The search is for a crystal among 9 crystals of space group Fmmm whose bulk modulus is 133.67 GPa, within 9.00 GPa. Candidates are calculated one at a time with PBEsol in VASP 6.6.1.

From earlier calculations, the formation energies of the candidates are as follows.

```
candidate  formation energy (eV/atom)
PdPt3S4                         -0.44
TiTa2Al9                        -0.36
Pd3PtS4                         -0.42
Cs2AgAuO2                       -0.85
ScCoSn                          -0.34
Cs2Pd3S4                        -0.81
TaW2                            -0.07
Ta2Mo                           -0.07
TaMo2                           -0.09
```

Previous results for crystals of space group Fmmm show formation energy and bulk modulus rising mostly together, those with a higher formation energy having a higher bulk modulus. This guides the selection.

The search starts with Pd3PtS4, which gives 122.36 GPa. This is too low, so a crystal with a higher formation energy comes next: TiTa2Al9, with a formation energy of -0.36 eV/atom. It gives 130.24 GPa. This crystal is therefore the one sought, and the search ends.